**Selecting from crystals of space group R3 that contain oxygen a crystal with a required band gap**

Which of 11 crystals of space group R3 that contain oxygen has a band gap of 2.3 eV, within 0.1 eV? To find out, the band gap was calculated for one candidate after another with LDA in GPAW 26.7.0.

The table below lists the volume per atom of each candidate, taken from earlier calculations.

```
candidate  volume per atom (Å³)
Mg2HfGeO6                10.239
AlGa3O6                   9.367
TiCd2SnO6                11.930
MgZn4CdO6                11.876
Al2GaInO6                 9.637
Zn4CdSnO6                12.525
Al3InO6                   9.265
Mg2HfTiO6                10.470
Al3GaO6                   8.723
ScAlBi2O6                11.864
Mg2TiGeO6                 9.726
```

Previous results indicate that, for crystals of space group R3 that contain oxygen, those with a larger volume per atom tend to have a smaller band gap. I used this to select the candidates.

The first candidate is Zn4CdSnO6, and its band gap comes out as 1.6 eV. The value is below the target, so the next candidate has a smaller volume per atom. This is ScAlBi2O6 (11.864 Å³), which gives 2.9 eV. The last two results give a linear estimate of about 12.169 Å³ for the volume per atom. Among those left, TiCd2SnO6 comes nearest at 11.930 Å³, and its result is 2.3 eV. Since this is within the tolerance, the search ended here with the crystal that was being looked for, having needed three runs.